We search for the biaxial strain in the (001) plane that brings the volume per atom of Si3Ge2SnC2 (Pmm2) to 16.970 Å³ within 0.030 Å³, using PBEsol in GPAW. Runs are available at 0, +1, +2 and +3 % and at no other setting.

Our first run uses 0 % and returns 16.557 Å³. The value so far is too low. Since stretching a crystal usually gives it more volume, the search moves to +2 %, which gives 16.954 Å³. That meets the target of 16.970 Å³ within the tolerance, and the search stops after two runs.